## Screening films with (11-20) faces that contain arsenic for a target electron affinity

Using SIESTA with PBEsol, I determine which of 10 films with (11-20) faces that contain arsenic has an electron affinity of 3.74 eV, to within 0.05 eV, by calculating one candidate after another.

Known values of the mean nearest-neighbour distance, from earlier calculations, for each candidate:

```
candidate            crystal structure                    film  mean nearest-neighbour distance (Å)
CaZn2SbAs(11-20)                  P3m1                   4.3 Å                                 2.61
Ga2SbAs(11-20)                     R3m                   8.3 Å                                 2.52
Ga2InSbAs2(11-20)                 P3m1                   6.4 Å                                 2.55
GaInSbAs(11-20)                    R3m                   8.8 Å                                 2.59
Zn2Si2BiAsP2(11-20)                  –  8 Å, Bi at the surface                                 2.37
ZnSiAsP(11-20)                       –  8 Å, As at the surface                                 2.32
CsAsF6(11-20)                      R-3                   7.4 Å                                 1.95
GaInBiAs(11-20)                   P3m1                   8.7 Å                                 2.58
Zn2Si2SbAsP2(11-20)                  –  8 Å, Sb at the surface                                 2.35
Al2BiAs(11-20)                     R3m                   4.3 Å                                 2.51
```

Among films with (11-20) faces that contain arsenic, a larger mean nearest-neighbour distance has mostly gone with a smaller electron affinity in earlier results. I let this guide my choice.

1. Run 1: Ga2SbAs(11-20), with an electron affinity of 3.83 eV.
2. Since the result exceeds the target, I choose Ga2InSbAs2(11-20), with a larger mean nearest-neighbour distance of 2.55 Å. It yields 4.53 eV.
3. With Ga2InSbAs2(11-20), the value moved away from the target. This shows that the mean nearest-neighbour distance is not the only thing that counts. I continue. With the result above the target, I go to a larger mean nearest-neighbour distance and calculate CaZn2SbAs(11-20) (2.61 Å). It gives 2.87 eV.
4. Linear estimate from the last two results: the target at a mean nearest-neighbour distance near 2.58 Å. The closest remaining candidate is GaInBiAs(11-20), with 2.58 Å, and it yields 3.76 eV.

With this crystal the target is met, and I end the search after four runs.